Target band gap 1.22 eV, tolerance 0.10 eV, among 13 crystals that contain bismuth. Calculations one candidate at a time, PBEsol in GPAW. All structures had been relaxed with PBE prior to the calculations.

Candidates with their known mean atomic mass:

```
candidate            mean atomic mass (u)
AlGaBi2O6 (R-3)                        61
BiSbO4 (Cmmm)                          66
LuTa2BiSe8 (Cm)                       115
BaSrCrBiSe6 (F-43m)                    96
K2NbBiO6 (Fm-3m)                       48
NbMnBi2 (P-3m1)                       141
ScBBi2O6 (R3)                          57
BaNaHfBiO6 (F-43m)                     64
KLi6BiO6 (R-3m)                        28
SnBi (CsCl type)                      164
Be3GaBi2P (P-6m2)                      78
Cs2NaBiF6 (Fm-3m)                      61
Ga4BiP3 (Amm2)                         73
```

Earlier results for crystals that contain bismuth show that a higher mean atomic mass mostly goes with a smaller band gap. This guides the choice of the next candidate.

First candidate: LuTa2BiSe8, with a band gap of 0.48 eV. A lower mean atomic mass should raise the result. Candidate BaSrCrBiSe6 (96 u) gives 0.00 eV. The result for BaSrCrBiSe6 moved away from the target, against the rule of thumb. The mean atomic mass is not all that counts. Being below the target, this result points to a crystal with a lower mean atomic mass. BaNaHfBiO6, whose mean atomic mass is 64 u, gives 1.22 eV. That matches the target within tolerance. The search ends with this crystal.